From 15 crystals of three elements, a crystal with a formation energy of -1.264 eV/atom, within 0.100 eV/atom, was sought. Each candidate was calculated individually with SevenNet-l3i5+D3(BJ) in SevenNet 0.13.0. Values of the volume per atom from earlier calculations are given for all candidates in the table that follows.

| candidate | volume per atom (Å³) |
|---|---|
| SnPbO2 (P4mm) | 18.5 |
| ZrTiO4 (I-4m2) | 13.1 |
| Na3TiF8 (Cmcm) | 14.3 |
| Sn2I3Br (P3m1) | 38.6 |
| LiGaSe2 (Pna2_1) | 22.9 |
| Ca2Al2Se5 (P-3m1) | 25.5 |
| Y3InN4 (R-3m) | 14.1 |
| Sn2Se3S (Cm) | 25.3 |
| Si2SnO6 (C2) | 13.9 |
| Al2GaAs3 (Imm2) | 22.9 |
| Bi2SeO2 (I4/mmm) | 18.4 |
| HfSeS (P-3m1) | 23.0 |
| Na2CO3 (P6_3/mmc) | 12.2 |
| CuAgBr2 (P3m1) | 25.5 |
| ScAlO3 (R3m) | 10.4 |

Among crystals of three elements, earlier results showed that the formation energy was mostly higher where the volume per atom was larger, and candidates were chosen accordingly. The search began with Sn2I3Br, which gave -0.856 eV/atom. Since the value exceeded the target, the next candidate had a smaller volume per atom. This was CuAgBr2 (25.5 Å³), which gave -0.343 eV/atom. The result for CuAgBr2 moved away from the target, against the rule of thumb, so the volume per atom did not determine the outcome by itself. The search continued. As the last result was too high, the search moved to a smaller volume per atom and took SnPbO2 (18.5 Å³), giving -1.278 eV/atom. This crystal met the requirement, and the search ended after three runs.